Matching a required elastic constant C13 within crystals that contain cadmium

The task is to identify which of 11 crystals that contain cadmium reaches an elastic constant C13 of 118.41 GPa within 3.00 GPa. Calculations with SevenNet-0+D3(BJ) in SevenNet treat one candidate at a time.

The volume per atom of the candidates, as obtained in earlier calculations, is summarised in the following table.

| candidate | structure | volume per atom (Å³) |
|---|---|---|
| InCdAsTe | R3m | 31.45 |
| MgCdS2 | R3m | 23.69 |
| CdCS3 | R-3c | 19.77 |
| ZrCdO3 | R3c | 13.29 |
| Cs2CdTe2O6 | R-3m | 20.23 |
| CdTe | wurtzite | 34.80 |
| HfCdO3 | R3c | 12.87 |
| Cd4TeSeS2 | P3m1 | 28.26 |
| MgCdTe2 | R3m | 33.79 |
| CaZnCdTe3 | P3m1 | 34.99 |
| MgZnCd2S4 | P3m1 | 22.98 |

Within crystals that contain cadmium, earlier results link a larger volume per atom to a smaller value of elastic constant C13 in most cases. The candidates are chosen accordingly. For CdTe, the first candidate, the calculation gives 31.28 GPa. To raise the value, the next candidate is ZrCdO3, with a smaller volume per atom of 13.29 Å³. Its result is 116.80 GPa. This crystal matches the target 118.41 GPa, so the search stops here after two runs.